The question is which of 11 crystals of space group R-3m has a longitudinal speed of sound of 5.30 km/s, within 0.10 km/s. The longitudinal speed of sound is calculated for one candidate at a time with PET-OMAD-S in UPET 0.3.1.

The table below lists the mean atomic mass, already known, for each candidate.

| candidate | mean atomic mass (u) |
|---|---|
| GaAuO2 | 75 |
| Ca2SbI | 82 |
| NaInS2 | 50 |
| Na4TlBrCl4 | 52 |
| NaInSe2 | 74 |
| YOF | 41 |
| LiRhO2 | 35 |
| Ca2PBr | 48 |
| SiGe3Sn2N8 | 43 |
| AuPt | 196 |
| NaInO2 | 42 |

The choice draws on earlier results for crystals of space group R-3m: those with a higher mean atomic mass mostly show a lower longitudinal speed of sound.

A first calculation, for SiGe3Sn2N8, yields a longitudinal speed of sound of 7.78 km/s.

Too high. Next comes Ca2SbI, whose mean atomic mass is higher, at 82 u, and its result is 3.41 km/s.

Linear estimation from the last two results suggests a mean atomic mass of about 65 u. With 74 u, NaInSe2 is the nearest candidate left. It yields 3.72 km/s.

The value lies below the target, so the search turns to a lower mean atomic mass and takes NaInS2, at 50 u. This gives 4.64 km/s.

Too low. Next comes Ca2PBr, whose mean atomic mass is lower, at 48 u, and its result is 4.71 km/s.

Based on the results so far and the selection rule, the crystal sought should have a mean atomic mass between 43 u and 48 u. None of the candidates not yet tried lies there, so the search closes after five runs without a match. The closest computed value belonged to Ca2PBr: 4.71 km/s.